Aim: to find the strain along [100] under uniaxial stress at which the mean nearest-neighbour distance of TiAlCoPt (Pmmm) reaches 2.6161 Å, within 0.0009 Å. Method: PBE calculations in CP2K 2026.2. Only the settings -2, -1, 0, +1 and +2 % are available for the calculations.

Starting at +1 %, the calculation yields 2.6291 Å. At this stage the result is too high, and stretching a crystal usually moves its atoms apart. Setting -1 % is therefore run next. It gives 2.6201 Å. Drawing a straight line through the two latest results puts the target near -1.9 %, so the next run is at -2 %. It gives 2.6158 Å. This is within the tolerance, and the search ends.